# Selecting a crystal with a target longitudinal speed of sound from crystals of space group R3m

To identify a crystal with a longitudinal speed of sound of 4.789 km/s (tolerance 0.090 km/s) among 9 crystals of space group R3m, PBE calculations were run in VASP for one candidate at a time.

The table below gives the mean nearest-neighbour distance for each candidate, as obtained in previous calculations.

\begin{tabular}{lr}
\hline
candidate & mean nearest-neighbour distance (Å) \\
\hline
AlIn4As3P2 & 2.5722 \\
MgCdS2 & 2.4978 \\
Si3SnC4 & 1.9134 \\
AlInP2 & 2.4268 \\
MgPbTeSe & 2.9518 \\
MgCdTe2 & 2.8344 \\
MgCdSe2 & 2.6249 \\
KScPBr & 2.8514 \\
Mg2TeS & 2.5566 \\
\hline
\end{tabular}

For crystals of space group R3m, previous results indicated that a larger mean nearest-neighbour distance was mostly accompanied by a lower longitudinal speed of sound. This trend was used to choose the next candidate. The first candidate was MgCdTe2, for which the longitudinal speed of sound came out as 3.355 km/s. The next candidate, AlIn4As3P2, was chosen for its smaller mean nearest-neighbour distance of 2.5722 Å, because the previous value was too low. It gave 4.459 km/s. A straight line through the last two results placed the target at a mean nearest-neighbour distance of about 2.4938 Å. Of the remaining candidates, MgCdS2 came closest (2.4978 Å) and gave 4.824 km/s. This value agreed with the target of 4.789 km/s within the tolerance, and the crystal was taken as the one sought.